The aim is to identify the biaxial strain in the (0001) plane for which GaAlP2 (P3m1) exhibits a volume per atom of 20.0 Å³ within 0.1 Å³. The calculations employ PBEsol as implemented in ABINIT 10.8.3. In the present work, only the settings -2, -1, 0, +1 and +2 % were accessible to calculation.

We begin at 0 %, which gives 20.4 Å³. The current value is too high. As stretching a crystal usually gives it more volume, the appropriate next setting is -2 %, for which the calculation returned 19.7 Å³.

The straight line through the preceding two runs meets the target at roughly -1.1 %. At the nearest available setting, -1 %, the result is 20.0 Å³. With this result inside the tolerance, the search is complete after three runs in total.